## How the mean nearest-neighbour distance of TiSiC2 (P3m1) depends on pressure: status of the search

My target is a mean nearest-neighbour distance of 1.914 Å for TiSiC2 (P3m1), with a tolerance of 0.002 Å. I vary the pressure and calculate each setting with PET-MAD-S 1.6 in UPET 0.3.1. My runs are restricted to 0, 3, 6, 9 and 12 GPa.

At 0 GPa I get 1.932 Å. The value so far was too high. Since pressure usually brings the atoms closer together, I moved to 3 GPa, on the side this points to, and obtained 1.923 Å. A straight line through the last two runs reaches the target at about 6.0 GPa. The nearest available setting is 6 GPa, which gives 1.914 Å. That is close enough to the target of 1.914 Å, and the search ends here.